Pressure required for a target maximum atomic spin moment in MnPSe3 (R-3)

At which pressure does the maximum atomic spin moment of MnPSe3 (R-3) reach 4.198 μB, within 0.008 μB? Calculations with rSCAN in GPAW answer this. The crystal structures were relaxed beforehand with rev-vdW-DF2. Runs are available only at 0, 2, 4 and 8 GPa.

At 0 GPa, the first result is 4.238 μB.
The starting setting lay at the limit of the range, and its value exceeded the target. All remaining candidates lay on one side of it. 4 GPa was tried next and gave 4.166 μB.
A linear estimate from the last two results puts the target near 2.2 GPa. The closest setting is 2 GPa, which gives 4.202 μB.
The target of 4.198 μB is met within the tolerance, and the search is complete.